The mean nearest-neighbour distance of Sn3N4 (P6_3/m) should come to 2.0296 Å, within 0.0008 Å. I search over the strain along [0001] under uniaxial stress, with PBEsol in VASP 6.6.1. My choice is limited to -4.5, -3, -1.5 and 0 %.

I start at -4.5 %. It gives 2.0129 Å. So far the result is too low. I know that stretching a crystal usually moves its atoms apart. That points to -1.5 %, and there I got 2.0260 Å. A straight line through the last two runs reaches the target at about -0.7 %. The nearest setting available is 0 %, which gives 2.0295 Å. That is within the tolerance, so I stop here.